For Y2GaInO6 (R3), the pressure required to bring the volume per atom to 12.3 Å³, within 0.1 Å³, was established by a series of LAK calculations with VASP. The search is limited to the values 0, 4, 8, 12 and 16 GPa, at which calculations can be performed.

A value of 13.2 Å³ resulted from the initial run at 0 GPa.

The value obtained so far was too high. Since pressure lowers the volume per atom, the search moved to 4 GPa, which gave 12.9 Å³.

A linear estimate based on the last two results places the target near 12.0 GPa. The closest available setting is 12 GPa, at which 12.3 Å³ was obtained.

The deviation from the target of 12.3 Å³ is smaller than the tolerance, and the search was stopped at this point.